The aim is the biaxial strain in the (111) plane that brings the volume per atom of Cu4ICl3 (P-43m) to 20.75 Å³, within 0.03 Å³. Calculations with r2SCAN in VASP 6.6.1 answer this. Runs exist for -3, -2, -1 and 0 % and for no other setting.

The first run, at 0 %, gives 21.14 Å³. As stretching a crystal usually gives it more volume and the result so far is too high, the search moves to -2 %, giving 20.75 Å³. The result matches the target of 20.75 Å³ within tolerance, and no further runs are needed.